**Share of Ga replaced by Sc as a control parameter for the mean nearest-neighbour distance of GaAlN2 (R3m)**

The share of Ga replaced by Sc at which the mean nearest-neighbour distance of GaAlN2 (R3m) reaches 1.928 Å, within 0.002 Å, was determined from PET-MAD-S 1.6 calculations performed with UPET. The available settings are restricted to 0, 33.3, 66.7 and 100 %.

The search was started at 33.3 %, where 1.915 Å was found.

The value was too low. To establish the direction of the change, a further run was carried out at 0 %, which gave 1.904 Å.

The target is reached at about 73 % according to a straight line through the last two results. At 66.7 %, the closest available setting, 1.929 Å was found.

With this value, the target is reproduced within the tolerance, and the search was terminated.